At which strain along [100] under uniaxial stress does the volume per atom of AlIn3Sb3As (Pmmm) reach 26.453 Å³, within 0.008 Å³? We answer this with SevenNet-0 calculations in SevenNet 0.13.0. Only the settings -0.8, 0, +0.8 and +1.6 % are available for runs.

Starting at 0 %, the calculation gives 26.502 Å³. The current result is too high, and stretching a crystal usually gives it more volume. The next run therefore uses -0.8 % and yields 26.455 Å³. This value falls within the tolerance, and the search concludes.